At what pressure does the volume per atom of Ba2ZrTiO6 (P4/mmm) come to 12.33 Å³, to within 0.05 Å³? I looked for it with PBEsol+D3(BJ), run in the unnamed plane-wave code. Any run would have to use one of 0, 4, 8, 12 and 16 GPa.

The first run, at 0 GPa, gives 13.29 Å³. Right now the value is too high. Since pressure lowers the volume per atom, I moved to 4 GPa. The value there is 13.01 Å³. Drawing a straight line through the last two points puts the target near 13.7 GPa. The nearest setting I can use is 12 GPa. It gives 12.53 Å³. The linear estimate from the last two runs is about 15.3 GPa. I used 16 GPa, the closest setting, and got 12.32 Å³. This one is within the tolerance. The search is finished.

I have put every run in the table below, in order.

```
pressure (GPa)  volume per atom (Å³)
0                              13.29
4                              13.01
12                             12.53
16                             12.32
```